Sought is a crystal among 13 crystals of two elements whose elastic constant C44 lies within 4 GPa of 92 GPa. Calculations use PBE in VASP 6.6.1, one candidate after another.

From earlier calculations, the candidates have the mean nearest-neighbour distances shown in the table.

```
candidate	mean nearest-neighbour distance (Å)
ScIn3 (Cu3Au type)	3.21
NbH2 (fluorite)	1.97
LaP (rock salt)	3.02
Fe3Sn (Cu3Au type)	2.70
PtAs2 (Pa-3)	2.48
LaMg (CsCl type)	3.43
AlNi3 (Cu3Au type)	2.52
Pd3Ru (Cu3Au type)	2.76
ZrN (WC type)	2.33
YZn (CsCl type)	3.10
RbCl (rock salt)	3.35
SiO2 (P3_221)	1.63
GaP (R-3m)	2.31
```

Guide for the choice: in earlier results for crystals of two elements, the elastic constant C44 is mostly lower where the mean nearest-neighbour distance is larger.

First comes YZn. Its elastic constant C44 is 43 GPa. The result lies below the target, so ZrN, whose mean nearest-neighbour distance is smaller at 2.33 Å, is tried. It gives 68 GPa. Too low. Next is NbH2, chosen for its smaller mean nearest-neighbour distance of 1.97 Å, and it gives 89 GPa. That matches the target of 92 GPa, and the search stops after three runs.